We are looking for a crystal among 13 crystals that contain ruthenium whose mean nearest-neighbour distance is 2.4667 Å to within 0.0200 Å. The mean nearest-neighbour distance is calculated for one candidate after another, using MACE-MPA-0 in MACE 0.3.16.

The mean atomic mass is already known for every candidate and is listed in the table below.

```json
[
  {"candidate": "AgRu3", "structure": "Cmmm", "mean atomic mass (u)": 102.77},
  {"candidate": "Al10Cu4Ru", "structure": "R-3m", "mean atomic mass (u)": 41.67},
  {"candidate": "Co2RuSi6", "structure": "P-3m1", "mean atomic mass (u)": 43.05},
  {"candidate": "TaNbMn2Ru4", "structure": "R-3m", "mean atomic mass (u)": 98.50},
  {"candidate": "Al2CoCuRu2", "structure": "Cmmm", "mean atomic mass (u)": 63.10},
  {"candidate": "NbRu2CN2", "structure": "Pm", "mean atomic mass (u)": 55.85},
  {"candidate": "NiPd2RuGe4", "structure": "Pm", "mean atomic mass (u)": 82.89},
  {"candidate": "SrCaRu2O6", "structure": "I-42m", "mean atomic mass (u)": 42.58},
  {"candidate": "PdRu3Si4", "structure": "Amm2", "mean atomic mass (u)": 65.25},
  {"candidate": "CoRuSi4", "structure": "C2/m", "mean atomic mass (u)": 45.39},
  {"candidate": "TiAlRu2", "structure": "P4/mmm", "mean atomic mass (u)": 69.25},
  {"candidate": "Ru4Si3Pb", "structure": "R3", "mean atomic mass (u)": 86.97},
  {"candidate": "Sr2RuPbO6", "structure": "C2/m", "mean atomic mass (u)": 57.95}
]
```

Our choice was guided by earlier results for crystals that contain ruthenium, which show that those with a higher mean atomic mass mostly also have a larger mean nearest-neighbour distance.

We start with CoRuSi4. Its mean nearest-neighbour distance is 2.3278 Å.

We need to bring the value up, so the next crystal should have a higher mean atomic mass. We pick Sr2RuPbO6 (57.95 u) and get 2.1814 Å.

The result for Sr2RuPbO6 does not fit the rule of thumb, since it lies further from the target than before. More than the mean atomic mass must play a part, so we keep searching. Since we are below the target, we look for a higher mean atomic mass. For Ru4Si3Pb it is 86.97 u, and the result is 2.4552 Å.

This crystal is therefore the one we set out to find, with 2.4667 Å as the target, and no further candidates needed checking.